Screening crystals that contain germanium for band gap

Exercise: which of 14 crystals that contain germanium has a band gap of 1.231 eV, within 0.050 eV? The band gap is calculated one candidate at a time with G0W0@PBE in VASP. Before the calculations, each structure was relaxed using rVV10.

Each candidate's mean atomic mass, known in advance, is given below.

```
candidate          mean atomic mass (u)
GeTe (R3m)                       100.11
GeSe (Pnma)                       75.80
GeSnSeS (Pm)                      75.59
GeSe (R3m)                        75.80
GeS (Pnma)                        52.34
MgGe2SnO4 (P4mm)                  44.03
Sc2Ge2Se5 (P-3m1)                 70.00
Ge2TeS (P2_1/m)                   76.23
SiGeP2 (P3m1)                     40.67
GeTe (rock salt)                 100.11
Ge3SnSe2S2 (Pm)                   69.83
GeSnTeSe (Pm)                     99.48
Ge2Sb2Te5 (P-3m1)                114.09
Ge4Se3S (R3m)                     69.94
```

Among crystals that contain germanium, a higher mean atomic mass mostly goes with a smaller band gap, according to earlier results. The search uses this rule.

Start with SiGeP2. The result is 1.527 eV.

The value exceeds the target, so the choice moves to a higher mean atomic mass. MgGe2SnO4 (44.03 u) gives 2.193 eV.

The rule of thumb fails for MgGe2SnO4: its result is further from the target. The mean atomic mass does not account for everything, so the search goes on. As the result exceeds the target, we turn to a crystal with a higher mean atomic mass, namely Ge2TeS (76.23 u), which yields 0.431 eV.

Drawing a straight line through the last two points gives a target mean atomic mass of about 61.61 u. The candidate closest to this is Ge3SnSe2S2, with 69.83 u. It yields 1.209 eV.

The search therefore ends with this crystal.